To find out at which strain along [100] under uniaxial stress the mean nearest-neighbour distance of Al2SbP (P-4m2) equals 2.4971 Å within 0.0010 Å, a series of rev-vdW-DF2 runs was made in CP2K. Keep in mind that results exist only at -2.4, -1.2, 0, +1.2 and +2.4 %.

A first calculation at 0 % comes out at 2.4932 Å. So far the result is too low. We know that stretching a crystal usually moves its atoms apart, so the search moves to +1.2 %. That run gives 2.4965 Å. That counts as a match for the target, and the search ends here after two runs.